**Finding the strain along [0001] under uniaxial stress at which InGaZnO4 (R3m) reaches a target mean nearest-neighbour distance**

We determine at what strain along [0001] under uniaxial stress the mean nearest-neighbour distance of InGaZnO4 (R3m) comes to 1.9801 Å within a tolerance of 0.0009 Å. The calculations are carried out with PBEsol in VASP 6.6.1. The setup permits computations at -3.6, -2.4, -1.2 and 0 %, and no further settings are included in the series.

The first run, at -2.4 %, gives 1.9743 Å. As the current result is too low and stretching a crystal usually moves its atoms apart, the search continues on the side this indicates, with 0 %. That run gives 1.9849 Å. A linear estimate based on the two latest runs puts the target near -1.1 %. Running at -1.2 %, the nearest available setting, we obtain 1.9800 Å. The target of 1.9801 Å is thus met within the tolerance, which concludes the search.